Which of 15 crystals of two elements has a volume per atom of 12.6 Å³, within 0.2 Å³? Candidates are run in turn with EAM in LAMMPS.

Candidates and their known mean atomic masses:

```
candidate           mean atomic mass (u)
TiMo (Imma)                        71.91
TaMo (R-3m)                       138.45
FeNi6 (C2/m)                       58.29
FePd (NiAs type)                   81.13
Al2Cu3 (C2/m)                      48.92
Ni5Pt (P2/m)                       81.42
AlPd3 (Cu3Au type)                 86.56
AuPd (WC type)                    151.69
Ta2W (P4/mmm)                     181.91
Ag3Au2 (R-3m)                     143.51
FeNi (P4mm)                        57.27
Ta2Mo3 (I4/mmm)                   129.95
CoAg (Fdd2)                        83.40
Al7Cu (Fm-3m)                      31.55
Ta5Co11 (P4mm)                     97.06
```

In earlier results for crystals of two elements, mean atomic masses and volumes per atom mostly moved in the same direction: a higher mean atomic mass, a larger volume per atom. This trend guides the selection here.

1. Run 1: FeNi, 11.3 Å³.
2. Below target. The next candidate, Ni5Pt, has a higher mean atomic mass of 81.42 u and returns 11.3 Å³.
3. Since the result is below target, Ta5Co11 is chosen for its higher mean atomic mass of 97.06 u. It gives 12.7 Å³.

The value agrees with 12.6 Å³ within tolerance, which identifies this crystal as the one being searched for.